Which of the indium-doped crystals that contain nitrogen reaches the wanted maximum gap near the Fermi level

Calculations with r2SCAN in VASP are used to find which of 10 indium-doped crystals that contain nitrogen has a maximum gap near the Fermi level of 2.38 eV. Candidates are taken one by one, and a deviation of up to 0.10 eV is accepted.

The table below gives the change in volume per atom of every candidate, taken from earlier calculations.

```json
[
  {"candidate": "MgGeN2", "crystal structure": "R-3m", "defect": "In-doped, cell of 28 atoms", "change in volume (%)": 4.14},
  {"candidate": "Si5GeN8", "crystal structure": "Pm", "defect": "In-doped, cell of 28 atoms", "change in volume (%)": 4.87},
  {"candidate": "Sc5AlN6", "crystal structure": "C2/m", "defect": "In-doped, cell of 24 atoms", "change in volume (%)": 0.93},
  {"candidate": "ZnGeN2", "crystal structure": "R-3m", "defect": "In-doped, cell of 28 atoms", "change in volume (%)": 3.46},
  {"candidate": "GaAl3N4", "crystal structure": "Pmc2_1", "defect": "In-doped, cell of 32 atoms", "change in volume (%)": 2.76},
  {"candidate": "AlBN2", "crystal structure": "P-4m2", "defect": "In-doped, cell of 32 atoms", "change in volume (%)": 3.04},
  {"candidate": "Zn3Si2GeN6", "crystal structure": "P31m", "defect": "In-doped, cell of 36 atoms", "change in volume (%)": 2.69},
  {"candidate": "Si3Ge3N8", "crystal structure": "R3", "defect": "In-doped, cell of 28 atoms", "change in volume (%)": 3.60},
  {"candidate": "Ge2SiN4", "crystal structure": "spinel", "defect": "In-doped, cell of 28 atoms", "change in volume (%)": 3.14},
  {"candidate": "Hf3Si3N8", "crystal structure": "C2", "defect": "In-doped, cell of 28 atoms", "change in volume (%)": 4.53}
]
```

In indium-doped crystals that contain nitrogen, as earlier results show, the maximum gap near the Fermi level mostly rises with the change in volume per atom: a larger change in volume per atom goes with a larger maximum gap near the Fermi level. This guides the search. The search starts with In-doped Ge2SiN4, which gives 1.52 eV. Too low. The search moves to a larger change in volume per atom and takes In-doped MgGeN2 (4.14 %). Its result is 2.36 eV. This crystal meets the target, which ends the search after two runs.